To find a density of 2.6 g/cm³, within 0.1 g/cm³, among 10 crystals of space group I4/mmm, I ran PBE calculations in VASP for one candidate after another.

For guidance, the table gives the known mean atomic mass of every candidate.

| candidate | mean atomic mass (u) |
|---|---|
| CaSi2S2 | 32.1 |
| GaSb2 | 104.4 |
| Be3Sn | 36.4 |
| AlIn2As2P | 72.9 |
| GaAs2 | 73.2 |
| Al3Os | 67.8 |
| Ti4C3 | 32.5 |
| Cr | 52.0 |
| Li2Zr2O3 | 34.9 |
| GaP2 | 43.9 |

The choice of the next candidate is guided by earlier results for crystals of space group I4/mmm, in which a higher mean atomic mass mostly coincided with a higher density.

Starting with GaAs2, the result is 5.0 g/cm³.

The value is too high. Moving to a lower mean atomic mass, the next candidate was Be3Sn, with 36.4 u, and it gave 4.7 g/cm³.

Since the result is above the target, I chose a crystal with a lower mean atomic mass, namely CaSi2S2 (32.1 u), which gave 2.6 g/cm³.

This is the crystal in question, and the search ends after three runs.